Suppose we need SiO2 (rutile) with a band gap of 4.947 eV, within 0.030 eV. Which strain along [110] under uniaxial stress achieves this? Calculations with PBEsol in VASP will tell. Calculations are available only at the following settings: 0, +1.5, +3 and +4.5 %.

To start, we try 0 %, which gives 5.318 eV. Our first choice was an extreme setting, and it produced a value that is too high. Only one side of the range is left to search. Running +1.5 % gives 5.178 eV. Drawing a straight line through the last two points gives an estimate of about +4.0 %. We run the nearest setting, +4.5 %, and get 4.898 eV. Now the target is bracketed by +1.5 % and +4.5 %. A run at +3 % yields 5.036 eV. Since +3 % and +4.5 % are neighbours and their results straddle 4.947 eV without either falling within the tolerance, no available setting fits. The best we can do is +4.5 %, at 4.898 eV. Drawing a straight line between the two results, the target is reached at about +4.0 %.